A computational search of crystals of space group Cm that contain ruthenium for a specified density

Which of 13 crystals of space group Cm that contain ruthenium has a density of 10.7 g/cm³, within 0.2 g/cm³? We calculate the density one candidate at a time with PBE in VASP. The mean atomic mass of each candidate is already known and listed below.

| candidate | mean atomic mass (u) |
|---|---|
| NiPd2RuSi8 | 49.77 |
| BaSrZrRuO6 | 51.32 |
| FeRuBi2O6 | 67.09 |
| NiIr2RuSi8 | 64.07 |
| VCoNiRuSi8 | 41.19 |
| CoNi2RuSi8 | 41.84 |
| InPtRuSb | 133.18 |
| Co2NiRuSi8 | 41.86 |
| CoRu3Mo2 | 92.34 |
| Co2CuRu | 70.62 |
| Ru2MoSi4Ge2 | 61.74 |
| IrRuW2O10 | 58.64 |
| Co2RhRu | 80.46 |

For crystals of space group Cm that contain ruthenium, a higher density has mostly been found together with a higher mean atomic mass, and the selection relies on this. The first candidate is FeRuBi2O6, with a density of 8.2 g/cm³. The result falls short of the target. We turn to CoRu3Mo2, whose mean atomic mass is higher at 92.34 u, and obtain 11.0 g/cm³. Drawing a straight line through the last two results suggests a mean atomic mass near 89.63 u. The nearest remaining candidate is Co2RhRu (80.46 u), giving 10.8 g/cm³. The search concludes with this crystal, which matches the target.